Target: a formation energy of -1.8704 eV/atom within 0.1000 eV/atom, among 11 crystals of four elements. Each candidate is calculated in turn with PBEsol in the unnamed plane-wave code. For each candidate, the mean nearest-neighbour distance from earlier calculations is as follows.

```
candidate     structure  mean nearest-neighbour distance (Å)
Ca2LaTaO6          C2/m                                2.096
TiMnCo4Si2       P4/nmm                                2.425
LaZnAuAs2          P3m1                                2.650
LuAgSb4O12          P-1                                1.976
ScAlInN3          P-3m1                                2.171
Ba2ScTaO6         Fm-3m                                2.185
VW2SiGe5             Cm                                2.615
SrCaRu2O6         I-42m                                2.065
Al2W4CN           P-3m1                                2.302
Ba10Al10InBi       Pmm2                                3.146
Na4Cr4As3P         Pmm2                                2.596
```

Earlier results for crystals of four elements show that a larger mean nearest-neighbour distance mostly goes with a higher formation energy. This guides the choice among the candidates.

1. First candidate: Ba10Al10InBi, giving -0.3809 eV/atom.
2. Too high, hence a smaller mean nearest-neighbour distance. LaZnAuAs2, at 2.650 Å, gives -0.6872 eV/atom.
3. This is too high, so a crystal with a smaller mean nearest-neighbour distance comes next: Al2W4CN, with 2.302 Å. It gives -0.0411 eV/atom.
4. With Al2W4CN, the result moves away from the target despite its mean nearest-neighbour distance. The search proceeds. To bring the value down, SrCaRu2O6 with a smaller mean nearest-neighbour distance (2.065 Å) is calculated next: -1.8624 eV/atom.

With the result inside the tolerance of the target, this crystal is the one sought. The search took four runs.